# The biaxial strain in the (0001) plane required for a given mean nearest-neighbour distance of HfSe2 (CdI2 type)

The question considered here is at which biaxial strain in the (0001) plane the mean nearest-neighbour distance of HfSe2 (CdI2 type) reaches 2.690 Å, to within 0.002 Å. It is answered by calculations with PBE+D3(BJ) in VASP 6.6.1. Only the settings -3, -1.5, 0, +1.5 and +3 % are accessible to calculation.

Starting at 0 %, one obtains 2.666 Å. The value obtained so far is too low. Since stretching a crystal usually moves its atoms apart, the next run is made at +1.5 %, which gives 2.678 Å. According to a straight line through the last two points, the target lies at about +3.0 %. Of the available settings, +3 % is nearest. It yields 2.690 Å. This value lies within the tolerance, so no further runs are needed.

A complete list of the runs, arranged in the order in which they were made, is given below.

```
strain (%)  mean nearest-neighbour distance (Å)
0                                         2.666
1.5                                       2.678
3                                         2.690
```